For GaSb (wurtzite), I searched for the strain along [11-20] under uniaxial stress that gives a uniaxial stress of -2.2 GPa within 0.2 GPa, using calculations with PBEsol in VASP 6.6.1. Runs were possible only at -2.4, -1.2, +1.2 and +2.4 %, so I had to choose from these values.

For a starting point I chose +2.4 %. This gave 1.8 GPa. The value so far was too high. Since more stretching needs more tensile stress, I moved to +1.2 %, which gave 0.9 GPa. The straight line through the two most recent points meets the target at about -2.9 %, so I chose -2.4 % as the nearest possible setting. This gave -2.1 GPa. That is close enough to the target of -2.2 GPa, and the search ended after three runs.